# Adjusting number of layers to reach a target band gap in B4PN3 (R-3m)

Calculations at the PBE+D3(BJ) level in GPAW with local orbitals are used here to find at which number of layers the band gap of B4PN3 (R-3m) equals 3.126 eV, within 0.030 eV. These results rest on structures relaxed earlier with r2SCAN+D3(BJ). For now, the runs are limited to the settings 1, 2, 3 and 5 layers.

The first run, at 2 layers, gives 2.840 eV. Next comes 3 layers, because the value is too low and one run alone does not tell which way to go. This gives 2.653 eV. Wrong direction. Turning to the other side, 1 layer gives 3.126 eV. That is close enough to 3.126 eV, and the search stops after three runs.